## Searching crystals of space group Pm-3m for a target electronic permittivity

Which of 10 crystals of space group Pm-3m has an electronic permittivity of 3.53, within 0.05? We calculated the electronic permittivity for one candidate at a time with r2SCAN in the unnamed plane-wave code. Previous calculations provide the band gap for every candidate, listed below.

| candidate | band gap (eV) |
|---|---|
| Ba3SrO4 | 2.509 |
| Li4Cl3F | 6.628 |
| Na3ClO | 2.742 |
| Mg4TeSe3 | 1.854 |
| BaSr3O4 | 2.932 |
| NaLi3F4 | 8.947 |
| Li8SO3 | 3.991 |
| Li4Br3Cl | 6.154 |
| Cs3RbH4 | 2.200 |
| Sr3CaO4 | 3.824 |

Earlier results for crystals of space group Pm-3m suggest that the electronic permittivity is mostly lower where the band gap is larger, and the search uses this as a guide. First up is Li4Br3Cl: its electronic permittivity comes out at 3.11. The value is too low, so the next candidate, Li8SO3, has a smaller band gap (3.991 eV). It yields 3.08. For Li8SO3 the value went the wrong way despite the rule of thumb, which shows that the band gap does not decide everything. We carried on. Since the value falls short, we chose BaSr3O4, with a smaller band gap of 2.932 eV, and obtained 3.62. Too high. A larger band gap should help, so Sr3CaO4 (3.824 eV) comes next, giving 3.53. This is the crystal sought, so the search ends here.